### Screening crystals with the zinc-blende structure for a specified bulk modulus

The question is which of 10 crystals with the zinc-blende structure reaches a bulk modulus of 162 GPa to within 4 GPa. Candidates are calculated one after another with PET-OMat-S+D3(BJ) in UPET.

Earlier calculations give the following values of volume per atom for the candidates.

```
candidate  volume per atom (Å³)
InN                        15.8
BP                         11.4
ZnO                        12.1
ZnSe                       22.7
HgTe                       35.2
AlP                        20.3
MgS                        22.2
CdTe                       34.7
ZrC                        16.1
ZnS                        19.5
```

The choice is guided by earlier results for crystals with the zinc-blende structure: in most of them, a larger volume per atom is accompanied by a lower bulk modulus.

First to be calculated is AlP, with 88 GPa. Below target. Next: BP, smaller volume per atom (11.4 Å³). Result: 160 GPa. The crystal sought has thus been found, and the search is complete.